# Finding the pressure that gives VB2 (P6/mmm) a chosen c-axis phonon-limited resistivity at 300 K

At which pressure does the c-axis phonon-limited resistivity at 300 K of VB2 (P6/mmm) come to 5.87 μΩ cm, within 0.06 μΩ cm? The following runs with PBEsol in the unnamed code settle this. In this workflow the setting can take the values 0, 5, 10 and 15 GPa and nothing in between.

A first run at 10 GPa yields 5.46 μΩ cm. The value is too low. With only one run we cannot tell the direction, so we try 15 GPa next and get 5.11 μΩ cm. A straight line through the last two runs reaches the target at about 4.1 GPa. The nearest setting available is 5 GPa, which gives 5.86 μΩ cm. This meets the target within the tolerance, and the search is complete after three runs.